### The volume per atom of crystals of three elements and the search for a prescribed value

Among 10 crystals of three elements, a crystal is sought whose volume per atom is 8.3 Å³, to within 0.5 Å³. For this purpose the volume per atom is calculated candidate by candidate with vdW-DF-C09 using SIESTA 5.4.2.

The mean atomic mass of each candidate is already known and is listed in the table below.

| candidate | structure | mean atomic mass (u) |
|---|---|---|
| LiVO2 | R-3m | 22.5 |
| NiAuBi2 | P-3m1 | 168.4 |
| AlGa5N6 | Cm | 38.3 |
| ZnCdTe2 | Cm | 108.2 |
| WSnS4 | P-6m2 | 71.8 |
| InNiAu2 | P4/mmm | 141.9 |
| LiMo3S6 | P-3m1 | 48.7 |
| LiGaGe | half-Heusler | 49.8 |
| MgSiN2 | R3m | 20.1 |
| Mg10GaBi | C2 | 43.5 |

Among crystals of three elements, earlier results indicate that the volume per atom is mostly larger where the mean atomic mass is higher. The candidates are selected with this in mind. The search begins with LiMo3S6, and its volume per atom is found to be 16.1 Å³. Since the value exceeds the target, a candidate with a lower mean atomic mass is chosen, namely LiVO2 (22.5 u). The calculation yields 8.3 Å³. Since this value lies within the tolerance, the crystal is identified as the one that was sought, two runs having been made in all.